At which biaxial strain in its plane does the mean nearest-neighbour distance of GaS (single layer) come to 2.420 Å, within 0.002 Å? We answer this with PBE calculations in GPAW. The settings we can compute are limited to 0, +1.5, +3 and +4.5 %.

At +1.5 %, the first run gives 2.387 Å.

With the value too low at this point, the physics helps: stretching a crystal usually moves its atoms apart. Following that, the next setting is +4.5 %, which gave 2.420 Å. With that, the result is within the tolerance and the search is done.